Which share of Ga replaced by Al brings the mean nearest-neighbour distance of GaAs (zinc blende) to 2.497 Å, within 0.002 Å? Calculations with PBE, carried out in SIESTA, settle this. Calculations can be run only at the settings 0, 25, 50, 75 and 100 %.

The first run, at 50 %, gives 2.492 Å. The first result is too low. A second run at 25 % is needed to see the trend, and it gives 2.494 Å. The direction was right, but the step was too short. At 0 %, further along, the value is 2.502 Å. No available setting meets the target of 2.497 Å. The two neighbouring settings 0 % and 25 % give results on either side of it. Both miss the tolerance. The nearest result is that of 25 %, which gives 2.494 Å. Linear interpolation places the target at about 16 %.